The aim is to find the pressure at which the mean nearest-neighbour distance of ZnCd3Te3Se (R3m) reaches 2.699 Å, within 0.002 Å. Calculations with PET-OMat-S in UPET 0.3.1 are used to answer this. Calculations are available only at 0, 0.5, 1 and 1.5 GPa, so the question can be answered only for these settings.

The first run, at 0 GPa, gives 2.731 Å. It is known that pressure usually brings the atoms closer together. With the current value too high, the search therefore continues at 0.5 GPa, where the result is 2.720 Å. A linear estimate based on the last two results gives about 1.45 GPa. At 1.5 GPa, the nearest available setting, the value is 2.700 Å. Since the target of 2.699 Å is met within the tolerance, the search stops here.